We want to find, among 10 crystals that contain tin, a crystal with a formation energy of -1.4576 eV/atom, allowing 0.1000 eV/atom either way. The formation energy is calculated one candidate after another with SevenNet-0 in SevenNet 0.13.0.

The table below gives the mean atomic mass of each candidate, which is known in advance.

| candidate | mean atomic mass (u) |
|---|---|
| InSn (CsCl type) | 116.76 |
| HfSi2SnO8 (I-4) | 40.11 |
| HfCd2SnO6 (I4/m) | 61.80 |
| Zr2TiSn3O9 (Amm2) | 48.70 |
| CsRbSnBr4Cl2 (I-4m2) | 80.84 |
| HfAgSn (half-Heusler) | 135.02 |
| GeSn (Imm2) | 95.67 |
| SiGe4Sn3 (P3m1) | 84.34 |
| Ni2CuAg3Sn2 (P-4m2) | 92.75 |
| SnSiO4 (P2_12_12) | 35.13 |

The search is guided by a trend seen in earlier results for crystals that contain tin. In these, the ones with a higher mean atomic mass mostly have a higher formation energy as well.

1. Beginning with HfCd2SnO6, we find -1.9267 eV/atom.
2. This is too low, so we turn to a crystal with a higher mean atomic mass: CsRbSnBr4Cl2, whose mean atomic mass is 80.84 u. It gives -1.4437 eV/atom.

With this result the search ends, since the crystal matches the target of -1.4576 eV/atom.